The goal is to find the strain along [110] under uniaxial stress that gives SiC (zinc blende) an isotopically pure lattice thermal conductivity at 300 K of 556.5 W/(m K), within 4.0 W/(m K). Calculations with PET-MAD-S 1.6 in UPET are used for this. We were limited to runs at -2, -1, 0, +1 and +2 %.

The first run, at +1 %, gives 518.0 W/(m K). The result is below the target. With only one run, the direction is not yet known. A second run at 0 % gives 530.1 W/(m K). The last two runs define a straight line. This line reaches the target at roughly -2.2 %. The run at the nearest setting, -2 %, gives 576.0 W/(m K). I drew a straight line through the last two results. It meets the target at about -1.2 %. The nearest setting is -1 %, which gives 557.0 W/(m K). This is within the tolerance. The search is complete.